**Crystals that contain aluminium selected by band gap**

Calculations with HSE06 in VASP, carried out for one candidate at a time, are used to find which of 12 crystals that contain aluminium has a band gap of 2.1 eV within 0.2 eV. The crystal structures were relaxed beforehand with r2SCAN. The candidates and their previously known mean atomic mass are as follows.

```
candidate           mean atomic mass (u)
Sc2Al2InN5 (C2/m)                  32.87
Sc2AlBiO6 (P-6m2)                  42.19
AlPt3 (Cu3Au type)                153.06
AlBSbN (P3m1)                      43.39
Zr2AlB6 (R-3m)                     30.48
Al2InP3 (P3m1)                     43.62
LaNb2AlO8 (Cm)                     39.97
AlGa7Sb4As4 (P3m1)                 81.36
Sc2AlInO6 (R3)                     32.77
Sc2Al3InN6 (P-3m1)                 30.81
Sc3Al3Ga2N8 (Pm)                   29.21
AlGa2InP4 (P-4m2)                  50.64
```

For crystals that contain aluminium, previous results show a smaller band gap in most cases where the mean atomic mass is higher. This relation directs the search.

1. LaNb2AlO8 is taken first and gives 4.5 eV.
2. Since the result is too high, AlGa7Sb4As4 is chosen next for its higher mean atomic mass (81.36 u). Its calculation yields 0.0 eV.
3. A linear estimate from the last two results puts the target near a mean atomic mass of 62.04 u. The nearest remaining candidate is AlGa2InP4, at 50.64 u, which yields 2.2 eV.

This crystal thus meets the target of 2.1 eV within the tolerance and ends the search after three runs.